Finding the strain along [0001] under uniaxial stress that gives Cs2PtC2 (P-3m1) a chosen band gap

We want the strain along [0001] under uniaxial stress at which Cs2PtC2 (P-3m1) has a band gap of 1.757 eV, give or take 0.020 eV, and find it with SCAN in GPAW. Only the settings 0, +1.5, +3 and +4.5 % are available for runs.

Starting at 0 %, the result is 1.299 eV.

The first setting tried sits at the edge of the range, and the result was too low. Only settings on one side are left to try. +3 % comes next and yields 1.616 eV.

A straight line through the last two runs reaches the target at about +4.3 %. The nearest available setting is +4.5 %, which gives 1.769 eV.

That is close enough to the target of 1.757 eV, and the search stops after three runs.